At which biaxial strain in the (0001) plane does Ga3InSe3S (P3m1) have a minimum direct gap of 0.9 eV, within 0.1 eV? To be answered by PBE+D3(BJ) calculations in VASP. Runs are available only at -2.4, -1.6, -0.8 and 0 %.

First run at 0 % gives 0.7 eV. Result of the first run is below the target. That run already sat at the limit of the range, so the search can only move one way. -1.6 % gives 1.1 eV. Estimate by straight line: -0.80 %. Next run at -0.8 %: 0.9 eV. The result is close enough to 0.9 eV. Search ends.

Summary of all runs above, oldest first:

| strain (%) | minimum direct gap (eV) |
|---|---|
| 0 | 0.7 |
| -1.6 | 1.1 |
| -0.8 | 0.9 |